Target: a mean nearest-neighbour distance of 2.4509 Å (within 0.0010 Å) for Ag2HgSiTeSe3 (Cm). The biaxial strain in the (010) plane is varied and each setting is calculated with PBEsol in VASP. Calculations are available only at -1.5, -0.75, 0, +0.75 and +1.5 %.

First run: 0 %, giving 2.4544 Å. The current result is too high, and stretching a crystal usually moves its atoms apart. The search therefore moves to −1.5 %. This gives 2.4435 Å.

Drawing a straight line through the last two runs puts the target near −0.48 %. The closest available setting is −0.75 %, which gives 2.4487 Å. Settings −0.75 % and 0 % are adjacent and their results enclose the target of 2.4509 Å. Neither lies within the tolerance, so the search ends without a match. The nearest result is 2.4487 Å, from −0.75 %. Interpolating linearly gives about −0.46 %.